## The net spin moment per atom of crystals of space group P3m1: a search for a given value

The question was which of 15 crystals of space group P3m1 had a net spin moment per atom of 1.67 μB, within 0.06 μB. The net spin moment per atom was calculated for one candidate at a time with r2SCAN in VASP 6.6.1. The volume per atom of each candidate was already known from earlier calculations and is listed below.

```
candidate     volume per atom (Å³)
In3Co3Ni2Pd4                14.769
MgMnO2                      12.636
CoNiPt2                     13.412
Mn4Hg2SeS5                  24.116
FeNiPt2                     13.633
CoCuMo2                     13.799
VInAsN                      18.294
HfVC                        13.504
Ti2CrSiC4                   11.911
Mn2BeSeS2                   20.577
LaGdO3                      15.284
YScTi2O6                    11.208
ZrHfCrN3                    10.828
GdLuO3                      13.498
CoNi2Ir3Si3                 13.672
```

The choice was guided by earlier results for crystals of space group P3m1, in which a larger volume per atom mostly went with a larger net spin moment per atom.

Starting with CoCuMo2, the net spin moment per atom was found to be 0.35 μB. The value fell short of the target, and Mn2BeSeS2, whose volume per atom of 20.577 Å³ was larger, was calculated next. It gave 1.67 μB. This was the crystal that had been sought, and the search ended there.